Which of 13 crystals that contain chlorine has a band gap of 8.193 eV, within 0.300 eV? To find out, the band gap was calculated for one candidate after another with G0W0@PBE in ABINIT. The crystal structures had already been relaxed with PBE before these calculations were done.

The mean atomic mass of each candidate is already known and is listed in the table below.

| candidate | mean atomic mass (u) |
|---|---|
| K2BrCl (P4/mmm) | 48.39 |
| YClO (P4/nmm) | 46.79 |
| CsBa2AsCl2 (P-6m2) | 92.23 |
| La2AsClF2 (P4mm) | 71.03 |
| LaClO (P4/nmm) | 63.45 |
| CuCl (rock salt) | 49.50 |
| KCl (zinc blende) | 37.27 |
| LiCl (NiAs type) | 21.20 |
| KCl (CsCl type) | 37.27 |
| BaClF (P4/nmm) | 63.93 |
| CsSnI2Cl (Pmmm) | 108.17 |
| CsRbICl (P4mm) | 95.18 |
| CsCaCl3 (cubic perovskite) | 55.87 |

Among crystals that contain chlorine, previous results show that the band gap is mostly smaller where the mean atomic mass is higher, so the choice was guided by the mean atomic mass. The calculation for CsRbICl, the first candidate, gives 6.279 eV. As this is too low, a crystal with a lower mean atomic mass was needed, and La2AsClF2, at 71.03 u, gives 0.827 eV. This is further from the target than before, despite the mean atomic mass of La2AsClF2, so the mean atomic mass alone cannot guide the search. I carried on nonetheless. Since the result is too low, I moved to LiCl, whose mean atomic mass is lower at 21.20 u, and this gives 8.892 eV. The value is above the target, so the next candidate has a higher mean atomic mass. This is KCl (zinc blende) (37.27 u), which gives 8.008 eV. The result is within the tolerance of the target, which means this is the crystal being looked for. The search took four runs.